This memo describes a search among 15 crystals of space group I4/mcm for a crystal whose band gap is 8.123 eV, within 0.300 eV. Each candidate is calculated in turn with SCAN in VASP 6.6.1.

For each candidate, the mean nearest-neighbour distance has been calculated before. These values are collected in the table below.

```
candidate  mean nearest-neighbour distance (Å)
PbS2                                     2.407
NaAlTe2                                  2.837
SrTiO3                                   2.101
WSb2                                     2.857
RuSn2                                    2.772
NaScTe2                                  2.996
ScAlO3                                   1.907
AlGaO3                                   1.876
Re2B                                     2.313
KHF2                                     1.534
WAs2                                     2.557
Li2Au                                    2.654
AlBiO3                                   2.008
CsHF2                                    1.622
SrRuO3                                   2.098
```

Earlier results for crystals of space group I4/mcm show that those with a larger mean nearest-neighbour distance mostly have a smaller band gap. This guides the choice of candidates.

The search begins with Li2Au. Its band gap is 0.000 eV. That is too low. A candidate with a smaller mean nearest-neighbour distance is needed, so KHF2 (1.534 Å) comes next and gives 7.984 eV. This is the crystal the search was looking for.